The question was at which strain along [100] under uniaxial stress the mean nearest-neighbour distance of Y2Sc3N5 (C2/m) would come to 2.2455 Å, with a tolerance of 0.0006 Å. Calculations with PBEsol in VASP 6.6.1 were used to answer it. Only the settings -3, -1.5, 0, +1.5 and +3 % were accessible to the calculations.

The search began with a run at 0 % and a result of 2.2469 Å. The value at that point was too high. Since stretching a crystal usually moves its atoms apart, the next run used −1.5 %, which gave 2.2439 Å. The results for −1.5 % and 0 % lay on opposite sides of 2.2455 Å, and these two settings are next to each other in the list, so no further setting was left to try. Neither result was within the tolerance. The closest was 0 %, giving 2.2469 Å, and a straight-line estimate between them came to about −0.7 %.